A target shear modulus among crystals of space group P6/mmm

Using PET-OMAD-S in UPET, I calculate the shear modulus of one candidate at a time until one of 12 crystals of space group P6/mmm reaches 28.39 GPa, within 7.00 GPa. For each candidate, the formation energy is known from earlier calculations and is given here.

| candidate | formation energy (eV/atom) |
|---|---|
| LiZn2 | −0.1662 |
| RbIn3Se2 | −0.3300 |
| LaIn3Si2 | 0.0220 |
| YZr3B8 | −0.9702 |
| SrPd5 | −0.3355 |
| BaSrGa10 | −0.2697 |
| HfAl3B8 | −0.2509 |
| LaGa2 | −0.6419 |
| SrZn3Cu2 | −0.1742 |
| ZnBe5 | 0.1017 |
| ScB2 | −0.8949 |
| NbMoB4 | −0.5485 |

For crystals of space group P6/mmm, earlier results suggest that the shear modulus is mostly lower where the formation energy is higher. I let this guide the search.

First I calculate SrPd5, which gives 54.35 GPa. Since the value is too high, I choose a crystal with a higher formation energy, namely SrZn3Cu2 at −0.1742 eV/atom. Its result is 35.09 GPa. This crystal meets the requirement, so no further candidates need to be checked.